In this example, runs with PBEsol in Quantum ESPRESSO are made at different settings of biaxial strain in the (0001) plane until the strain normal to the plane of AlGa5N6 (P3m1) lies within 0.100 % of 0.538 %. Runs can be carried out at -2.4, -1.2, +1.2 and +2.4 %, and at no other setting.

We begin at +2.4 %, which yields −1.195 %.
Result so far: too low. Physical basis for the next step: a crystal that is stretched in a plane usually gets thinner across it. Next setting: −1.2 %, giving 0.599 %.
Since this value is within the tolerance, no further run is needed. In total, the search took two runs.
Linear interpolation between the runs places the exact value 0.538 % at roughly −1.08 %.